Matching a wanted mean nearest-neighbour distance within crystals that contain gallium

Which of 11 crystals that contain gallium has a mean nearest-neighbour distance of 2.525 Å, within 0.020 Å? I worked through them one at a time with PET-OMAD-S calculations in UPET.

The table below gives the known mean atomic mass of each candidate.

| candidate | structure | mean atomic mass (u) |
|---|---|---|
| LaZnGaPt | R3m | 117 |
| Ga2InBiP2 | P3m1 | 88 |
| AlGaAg2Te4 | I-4 | 103 |
| AlGa2InP4 | P-4m2 | 51 |
| AlGaIn6N8 | Pm | 56 |
| Al3Ga2AsP4 | R3m | 42 |
| LiGaSnS4 | I-4 | 46 |
| Al4GaSbP4 | Cm | 42 |
| Al2Ga4AsP2N3 | C2 | 43 |
| Ga4AsP3 | Amm2 | 56 |
| LaScGaN3 | I4mm | 49 |

For crystals that contain gallium, earlier results show that those with a higher mean atomic mass mostly have a larger mean nearest-neighbour distance, so I used that to guide the choice.

First I calculated LaScGaN3 and got 2.111 Å.

To bring the value up, AlGaAg2Te4 is chosen for its higher mean atomic mass (103 u). Result: 2.663 Å.

A linear estimate from the last two results gives a mean atomic mass of roughly 90 u, so I went with Ga2InBiP2 (88 u), the closest left, and got 2.431 Å.

I'm wrapping this up after three runs without finding a suitable crystal. The results and the search rule both put the mean atomic mass I need between 88 u and 103 u, with 2.525 Å as the goal. Of the remaining candidates, none lies in that interval. The best I have is Ga2InBiP2, which came out at 2.431 Å.